Out of 12 nickel-doped crystals, I looked for one with a maximum gap near the Fermi level of 1.1 eV, within 0.1 eV. Each candidate was calculated in turn using r2SCAN+rVV10 in the unnamed plane-wave code. The table below lists the change in volume per atom of each candidate, taken from earlier calculations.

```
candidate  crystal structure                      defect  change in volume (%)
Ga4CdO7                 C2/c  Ni-doped, cell of 24 atoms                 -0.04
Sb2S3                   Pnma  Ni-doped, cell of 40 atoms                 -0.85
Li2O                    Pnma  Ni-doped, cell of 48 atoms                  1.17
HgO                   P3_221  Ni-doped, cell of 24 atoms                 -4.18
AlN              zinc blende  Ni-doped, cell of 54 atoms                  0.19
GaInO3              P6_3/mmc  Ni-doped, cell of 40 atoms                 -0.38
LiNbO3                   R-3  Ni-doped, cell of 40 atoms                 -0.55
GeO2                    Pbcn  Ni-doped, cell of 24 atoms                 -0.70
HgSe                  P3_221  Ni-doped, cell of 24 atoms                 -4.16
HfSe2              CdI2 type  Ni-doped, cell of 54 atoms                 -0.94
LiAuF6                   R-3  Ni-doped, cell of 32 atoms                 -2.63
SiN2                    Pa-3  Ni-doped, cell of 48 atoms                  0.28
```

Earlier results for nickel-doped crystals show that those with a larger change in volume per atom mostly have a larger maximum gap near the Fermi level, and this was used to guide the choice of candidates.

For the first candidate, Ni-doped GaInO3, the maximum gap near the Fermi level is 0.7 eV. The value is below the target, so the next candidate has a larger change in volume per atom. This is Ni-doped SiN2 (0.28 %), which gives 3.5 eV. Based on a straight line through the last two results, the change in volume per atom needed is about -0.29 %. The closest remaining candidate is Ni-doped Ga4CdO7 (-0.04 %), giving 1.4 eV. The search therefore ended without a match. On the basis of the results so far and the rule guiding the search, the crystal being sought should have a change in volume per atom between -0.38 % and -0.04 %, yet none of the untried candidates falls within that range. The closest result was that of Ni-doped Ga4CdO7, at 1.4 eV.